# Adjusting strain along [110] under uniaxial stress to reach a target density for NbC (rock salt)

Search over strain along [110] under uniaxial stress for NbC (rock salt): the density should come to 7.827 g/cm³ within 0.006 g/cm³. Calculations: PET-OMAD-S, UPET. Calculations can be done at -1.2, 0, +1.2 and +2.4 % only.

At 0 % the calculation gives 7.897 g/cm³. So far the result is too high. Because stretching a crystal usually lowers its density, the search moves to +2.4 %. The result there is 7.824 g/cm³. That is near enough to 7.827 g/cm³, so the search ends after two runs. Between the runs, an interpolation puts exactly 7.827 g/cm³ at about +2.30 %.